LDA calculations in CP2K are used to find the biaxial strain in the (0001) plane that gives MoS2 (P6_3/mmc) a maximum zone-centre phonon frequency without LO shift of 486.38 cm⁻¹. A result within 0.60 cm⁻¹ counts as a match. Calculations can be run at -3, -2, -1 and 0 % and at no other settings.

The search starts at 0 %. The result there is 478.39 cm⁻¹. The search began at the end of the range. That first value was too low. So the remaining settings all lie on one side. Next comes −1 %, which gives 482.49 cm⁻¹. By a straight line through the last two results, the target lies at about −1.9 %. −2 % is the nearest setting that can be used. It gives 486.20 cm⁻¹. The target is met at −2 %, where the value is 486.20 cm⁻¹.